I looked for the biaxial strain in the (001) plane that gives MgV3Cu3Pd (P4mm) a mean nearest-neighbour distance of 2.5685 Å, allowing 0.0008 Å either way. The calculations use PBEsol in VASP. The available runs cover -2.4, -1.2, 0, +1.2 and +2.4 % and nothing in between.

The first run, at 0 %, gives 2.5711 Å. Since the result is too high and one point gives no direction, I add a run at +2.4 %. It gives 2.5623 Å. The linear estimate from the last two points is +0.7 %. I take +1.2 % as the nearest available setting. It gives 2.5669 Å. Neither 0 % nor +1.2 % gives a result within the tolerance, although these neighbouring settings bracket the target of 2.5685 Å. +1.2 % is the closer of the two, with 2.5669 Å. If the value changes linearly between them, the target lies at about +0.7 %.